The question addressed here is which pressure gives SiSn3O8 (P2/m) a lattice parameter a of 4.5359 Å, to within 0.0060 Å. Runs are carried out with rigid-ion Morse in LAMMPS. The available runs are restricted to 0, 5, 10 and 20 GPa.

The first run, at 0 GPa, gives 4.5969 Å. The value so far is too high. Since pressure usually shortens the lattice parameters, the next setting lies on the side this indicates, and 5 GPa gives 4.5633 Å.

A straight line through the last two runs reaches the target at about 9.1 GPa. The nearest available setting is 10 GPa, which gives 4.5348 Å. That lies within tolerance of the target of 4.5359 Å, and the search stops after three runs.